The target is a density of 9.7 g/cm³, within 0.2 g/cm³, among 12 crystals that contain selenium. Each candidate is calculated separately with PBEsol in the unnamed plane-wave code. For all candidates the mean atomic mass is known beforehand:

| candidate | mean atomic mass (u) |
|---|---|
| PtSe2 (2H-MoS2 type) | 117.7 |
| MoSe (NiAs type) | 87.5 |
| YbSe (rock salt) | 126.0 |
| SiSe2 (Ibam) | 62.0 |
| CaSe (P6_3/mmc) | 59.5 |
| GeSe (GeS type) | 75.8 |
| In3Se (Cu3Au type) | 105.9 |
| InSe (Cm) | 96.9 |
| WSe2 (CdI2 type) | 113.9 |
| PbSe (Cmcm) | 143.1 |
| Cu2ZnSnSe4 (I-4) | 78.4 |
| MoSe2 (2H-MoS2 type) | 84.6 |

For crystals that contain selenium, earlier results link a higher mean atomic mass to a higher density in most cases, which guides the choice of candidate. Calculated first, GeSe gives 6.0 g/cm³. Too low. Moving to a higher mean atomic mass, the next candidate is PtSe2 (117.7 u), which yields 10.3 g/cm³. By a straight line through the last two points, the target lies at a mean atomic mass near 111.9 u. The closest candidate left, WSe2 (CdI2 type) at 113.9 u, yields 9.2 g/cm³. For a target of 9.7 g/cm³, the search rule and the results so far narrow the mean atomic mass to between 113.9 u and 117.7 u. No untried candidate lies in this interval, so the search stops here. The closest result remains 9.2 g/cm³, for WSe2 (CdI2 type).